Finding a crystal with the wanted elastic constant C11 among crystals that contain indium

This search covers 10 crystals that contain indium. The goal is an elastic constant C11 of 58.62 GPa within 2.00 GPa, and we calculate candidates one at a time using PBE+D3(BJ) in CP2K 2026.2.

Below is the mean nearest-neighbour distance of each candidate, as found in earlier calculations.

\begin{tabular}{lr}
\hline
candidate & mean nearest-neighbour distance (Å) \\
\hline
InP (wurtzite) & 2.56 \\
InAs (zinc blende) & 2.65 \\
In4SbP3 (I-42m) & 2.60 \\
GaInSe2 (P6\_3mc) & 2.58 \\
GaInSe2 (R3m) & 2.58 \\
InSb (zinc blende) & 2.85 \\
Al2GaInO6 (R3) & 1.92 \\
InBi (zinc blende) & 2.94 \\
InP (zinc blende) & 2.56 \\
In2Te5 (I4/m) & 2.88 \\
\hline
\end{tabular}

Among crystals that contain indium, a larger mean nearest-neighbour distance has mostly gone with a lower elastic constant C11 in earlier results. We use that to guide the choice.

The first candidate is GaInSe2 (R3m), and its elastic constant C11 comes out as 75.09 GPa.

The value lies above the target, and InAs, whose mean nearest-neighbour distance of 2.65 Å is larger, is tried next. The result is 75.08 GPa.

The result is too high, so the next mean nearest-neighbour distance should be larger. InSb has 2.85 Å. It gives 58.81 GPa.

So this is the one, and no further candidates need checking.